Looking through crystals of two elements for the target effective electron mass

We search 10 crystals of two elements for one with an effective electron mass of 0.304 mₑ, give or take 0.010 mₑ, running PBEsol+D3(BJ) in VASP for one candidate at a time. Below, the table gives each candidate with its band gap from earlier calculations.

```
candidate,structure,band gap (eV)
BaF2,fluorite,6.912
GeC,P3m1,1.976
ZnS,wurtzite,2.276
Al2O3,R-3c,6.217
CO2,Pnma,6.494
BN,wurtzite,4.924
SiO2,I-4,5.846
AlP,zinc blende,1.404
BP,zinc blende,1.084
Si3N4,P6_3/m,4.215
```

Within crystals of two elements, earlier results show that a larger band gap mostly means a larger effective electron mass. The search relies on this rule for these crystals only.

Si3N4 goes first, with an effective electron mass of 0.495 mₑ.

We need a lower value and turn to AlP, with a smaller band gap of 1.404 eV. It returns 0.312 mₑ.

The result meets the target of 0.304 mₑ, so this crystal is the answer.